The density of states near the Fermi level of films that contain calcium and a search for a set value

The task is to find which of 16 films that contain calcium has a density of states near the Fermi level of 0.46 states/eV per atom, to within 0.02 states/eV per atom. We work through the candidates one by one. The calculations use PBEsol in VASP. The table below lists the mean nearest-neighbour distance of each candidate. These values come from earlier calculations.

| candidate | crystal structure | film | mean nearest-neighbour distance (Å) |
|---|---|---|---|
| CaMnZn2(100) | P4/nmm | 4.0 Å | 2.67 |
| CaSn(010) | Cmcm | 22.9 Å | 3.07 |
| CaIn2(11-20) | P6_3/mmc | 9.7 Å | 3.03 |
| CaCo2As2(101) | I4/mmm | 11.0 Å | 2.38 |
| CaN2(100) | I4/mmm | 10.6 Å | 1.61 |
| Ba4Ca6N5(11-20) | – | 9 Å, Ba at the surface | 2.34 |
| SrCaN(110) | P2/m | 9.5 Å | 2.39 |
| CaMn2Sb2(11-20) | P-3m1 | 8.3 Å | 2.69 |
| CaMgSi(11-20) | P-6m2 | 4.6 Å | 2.77 |
| Ca2AgGe(010) | Amm2 | 3.9 Å | 2.77 |
| Ba3SrCa(100) | – | 11 Å, Ca at the surface | 4.04 |
| CaGaN(100) | P4/nmm | 8.8 Å | 2.00 |
| Ca2MgHg(110) | – | 10 Å, Mg at the surface | 3.18 |
| BaCaMg4(10-10) | – | 11 Å, Ba at the surface | 3.21 |
| CaCo2SbAs(101) | – | 7 Å, Sb at the surface | 2.42 |
| Ca2CuO3(010) | Immm | 3.8 Å | 2.01 |

I used a trend from earlier results for films that contain calcium. In these, a larger mean nearest-neighbour distance mostly comes with a higher density of states near the Fermi level.

First we calculate CaMnZn2(100). It gives 0.83 states/eV per atom. This is too high. So we pick a crystal with a smaller mean nearest-neighbour distance: CaN2(100), with 1.61 Å. It gives 0.45 states/eV per atom. This is within the tolerance. So this crystal is the one, found after two runs.